We look for the biaxial strain in the (010) plane at which W3MoSe8 (Imm2) has a volume per atom of 20.377 Å³. A deviation of up to 0.050 Å³ is accepted. Each run is a MACE-MPA-0+D3(BJ) calculation with MACE 0.3.16. Only the settings -1.6, -0.8, 0, +0.8 and +1.6 % are available for runs.

At -1.6 %, the first calculation gives 20.105 Å³.

The last result is too low. The relevant physics is that stretching a crystal usually gives it more volume. -0.8 % lies on the side this suggests. Its result is 20.354 Å³.

That is close enough to 20.377 Å³. We stop after two runs.